# The pressure at which CS2 (Cmce) reaches a target volume per atom

We determine the pressure at which CS2 (Cmce) has a volume per atom of 23.86 Å³. The tolerance is 0.40 Å³. Calculations use HSE06+D3 as implemented in VASP 6.6.1. Calculations are available only at 0, 0.5, 1 and 2 GPa.

At 0 GPa, the first calculation yields 29.51 Å³. The result to date is too high. The next step follows from the fact that pressure lowers the volume per atom. Setting 0.5 GPa gives 26.67 Å³. A straight line through the last two runs reaches the target near 0.99 GPa. The nearest available setting is 1 GPa. It gives 25.00 Å³. The direction is correct and the distance is not yet sufficient. A run at 2 GPa returns 22.90 Å³. No available setting meets the target. The neighbouring settings 1 GPa and 2 GPa bracket 23.86 Å³, but both miss the tolerance. 2 GPa comes closest and gives 22.90 Å³. A straight line between the two results crosses the target near 1.54 GPa.